### Reaching a chosen density in ZnAgPt2 (P4/mmm) by adjusting biaxial strain in the (001) plane

We want to find the biaxial strain in the (001) plane at which ZnAgPt2 (P4/mmm) attains a density of 15.947 g/cm³, to within 0.010 g/cm³. This is done with a series of calculations using PBEsol in the unnamed code. In answering it, we can draw only on calculations at -3, -2, -1 and 0 %, the settings at which runs are possible.

A first calculation at -1 % returns 15.757 g/cm³.

The result up to this point is too low. It is known that stretching a crystal usually lowers its density, so the setting has to be shifted accordingly, and with -3 % the calculation gives 15.950 g/cm³. This lies within the tolerance of the target, so the search ends here.